Selecting from crystals that contain sulfur by mean nearest-neighbour distance

There are 13 candidates, all of them crystals that contain sulfur. We want one with a mean nearest-neighbour distance of 2.36 Å, accurate to 0.01 Å. The calculations use HSE06, run in the unnamed code.

We already have the mean atomic mass for each crystal. It is shown in the table.

```
candidate      structure  mean atomic mass (u)
GaCdCuS3              Cm                 56.98
InAg2BS4             I-4                 58.70
TiS2            P4_2/mnm                 37.33
TiZnCu2Se2S2        Fmm2                 57.80
GaInCu2S4            I-4                 54.98
ZnCu2SiS4         Pmn2_1                 43.60
MgCd5S6               Cm                 64.89
CuS               P6_3mc                 47.80
Ga4Cu2P2Se3S          C2                 61.41
ScAgS2              P3m1                 54.24
Al3GaCd4As4S4        R3m                 64.26
Al2AgAuS4            I-4                 60.88
HgPb3S4            P-43m                118.80
```

Among crystals that contain sulfur, a higher mean atomic mass mostly goes with a larger mean nearest-neighbour distance. This is known from earlier results. It helps us choose the next candidate. The first candidate is InAg2BS4. Its mean nearest-neighbour distance comes out as 2.17 Å. The last result lies below the target. We pick Al3GaCd4As4S4, since its mean atomic mass of 64.26 u is higher. Its result is 2.41 Å. A straight line through the last two results puts the target at a mean atomic mass of about 63.10 u. Of the remaining crystals, Ga4Cu2P2Se3S comes nearest, with 61.41 u. It gives 2.36 Å. This is within the tolerance. So this crystal is the one we were looking for.